## Choice of the biaxial strain in the (100) plane for a prescribed mean nearest-neighbour distance of YScIn2N4 (Cm)

For YScIn2N4 (Cm), the biaxial strain in the (100) plane required for a mean nearest-neighbour distance of 2.307 Å within 0.002 Å is located by successive PBE runs in VASP. Calculations are available only at the following settings: -2, -1, 0, +1 and +2 %.

The first setting, -2 %, yields 2.292 Å. The result so far is too low. Given that stretching a crystal usually moves its atoms apart, -1 % is chosen next and yields 2.300 Å.

The linear estimate is -0.1 %. The nearest setting, 0 %, is calculated next and gives 2.307 Å. As this is within tolerance of the target value, no further runs are needed.